Using VASP with r2SCAN, runs for KLaTiO4 (P4/nmm) at different values of biaxial strain in the (001) plane are made until the in-plane stress comes within 0.30 GPa of -1.56 GPa. Only -1.6, -0.8, +0.8 and +1.6 % are available as settings for the runs.

Starting point +0.8 % yields 1.37 GPa. Because more stretching needs more tensile stress, a value that is too high means stepping toward -0.8 %. Result: -1.40 GPa. This meets the tolerance. Search finished.